The goal is to find the pressure at which the isotopically pure lattice thermal conductivity at 300 K for Mg2ZnCdO4 (R-3m) comes to 9.6 W/(m K), within 0.3 W/(m K). I ran PET-OMat-S calculations in UPET at several settings. For reference, the setup only allows runs at 0, 5, 10 and 15 GPa.

First run: 0 GPa, giving 5.7 W/(m K). That first value was too low, and because it came from the setting at the edge of the range, there's just one direction left to try. 5 GPa came next and gave 7.7 W/(m K). A straight-line fit to the last two runs points to about 9.7 GPa. The nearest setting is 10 GPa, with a result of 9.6 W/(m K). Good enough, as it's inside the tolerance, and the search ends there.